## Finding the pressure that gives TiAl2CoNi2 (Amm2) a wanted lattice parameter a

Using r2SCAN in GPAW, the lattice parameter a of TiAl2CoNi2 (Amm2) is calculated at several values of the pressure until it comes to 4.016 Å, within 0.003 Å. The calculations are limited to 0, 4, 8 and 12 GPa, and no other settings are possible.

Starting at 12 GPa, the value comes out as 3.997 Å. So far the result is too low. From physics we know that pressure usually shortens the lattice parameters. Following that, the next run is at 4 GPa, which gives 4.038 Å.

A linear estimate through the two latest runs points to about 8.3 GPa. Taking the nearest setting, 8 GPa, we obtain 4.017 Å. This is within the tolerance, so the search stops here.